Here we have 10 crystals of space group R-3m, and we want the one whose shear modulus is 94.0 GPa, within 3.0 GPa. We'll compute shear modulus candidate by candidate with SevenNet-0 in SevenNet 0.13.0.

Let's start from what we have: the mean nearest-neighbour distance of every candidate, known from earlier calculations.

| candidate | mean nearest-neighbour distance (Å) |
|---|---|
| YSc4N5 | 2.29 |
| In4C3 | 2.23 |
| Al4NiAg3 | 2.71 |
| NaSbSe2 | 2.95 |
| Zr3GeO8 | 2.13 |
| Mg2Sc3GaO8 | 2.04 |
| NaScF4 | 2.15 |
| ZnCdO2 | 2.24 |
| ScCuS2 | 2.25 |
| Eu2TeSe | 3.15 |

Looking at earlier results for crystals of space group R-3m, we see that a larger mean nearest-neighbour distance usually comes with a lower shear modulus. That tells us where to look.

First up is Eu2TeSe: 20.5 GPa. Since the result is below the target, we pick YSc4N5 with its smaller mean nearest-neighbour distance of 2.29 Å. That gives 101.3 GPa. The value being too high, the search turns to Al4NiAg3, which has a larger mean nearest-neighbour distance (2.71 Å). Its calculated value is 27.2 GPa. Think of it as a window on mean nearest-neighbour distance, from 2.29 Å up to 2.71 Å. The results so far, together with the rule behind the search, say the crystal for 94.0 GPa belongs in there. No candidate we still have untried is inside the window. YSc4N5 is the closest, with 101.3 GPa.